Data on crystals that contain palladium: selection by maximum atomic spin moment

Sought: a crystal among 13 crystals that contain palladium whose maximum atomic spin moment is 3.5 μB, within 0.1 μB. The maximum atomic spin moment is obtained with LAK in VASP, for one candidate at a time. All calculations were performed on structures previously relaxed with PBE. For each candidate, the density of states near the Fermi level had already been calculated. These values are collected in the table below.

| candidate | structure | DOS within 0.2 eV of the Fermi level (states/eV per atom) |
|---|---|---|
| FeCoPd2 | Pmm2 | 0.60 |
| Ni2Pd | Immm | 1.16 |
| Fe2Ag3Pd3 | P4mm | 0.78 |
| NiPd | P4/mmm | 1.12 |
| Ni7Pd | Fm-3m | 0.92 |
| CoPd | P-3m1 | 0.70 |
| MnCoPd2 | Pmmm | 0.64 |
| NiPd3 | Cu3Au type | 1.21 |
| FePdPt | Imm2 | 0.50 |
| MnFePd5Pt | Pmmm | 0.54 |
| CoNi2Pd | F-43m | 0.81 |
| CoPdPt | I4mm | 0.58 |
| Co2NiPd | P-6m2 | 0.96 |

A trend known from earlier results for crystals that contain palladium was used: a higher density of states near the Fermi level mostly goes with a smaller maximum atomic spin moment.

Co2NiPd is calculated first. A maximum atomic spin moment of 2.1 μB is obtained. The last value lies below the target. Moving to a lower density of states near the Fermi level, CoPd (0.70 states/eV per atom) is calculated, and 2.1 μB is obtained. With the result too low, FePdPt is taken next, as its density of states near the Fermi level of 0.50 states/eV per atom is lower. It gives 3.4 μB. The target of 3.5 μB is matched within the tolerance by this crystal, and the search was closed after three runs.